Our goal is a crystal with a band gap of 2.08 eV, allowing 0.10 eV either way. There are 9 crystals of two elements to choose from, and each calculation, done with HSE06+D3(BJ) in VASP, covers one of them. We start from the mean nearest-neighbour distance of the candidates, which earlier calculations provide:

| candidate | structure | mean nearest-neighbour distance (Å) |
|---|---|---|
| CdSe | wurtzite | 2.62 |
| InS | R3m | 2.50 |
| CS2 | rutile | 1.54 |
| CdSe | P6_3/mmc | 2.62 |
| MoO2 | R3m | 2.01 |
| SnS2 | P6_3mc | 2.54 |
| H4C5 | P2_1/c | 1.12 |
| HgS | P3_221 | 2.39 |
| CdSe | zinc blende | 2.62 |

To choose the next candidate, we use a trend from earlier results for crystals of two elements: where the mean nearest-neighbour distance is larger, the band gap is mostly smaller. We start with CS2, which gives 3.79 eV. Too high a result points to a larger mean nearest-neighbour distance, and InS, at 2.50 Å, is calculated next, yielding 1.70 eV. A linear estimate from the last two results suggests a mean nearest-neighbour distance of roughly 2.33 Å. We take HgS, whose mean nearest-neighbour distance of 2.39 Å is nearest, and get 2.09 eV. The result is close enough, so the search can stop here with this crystal.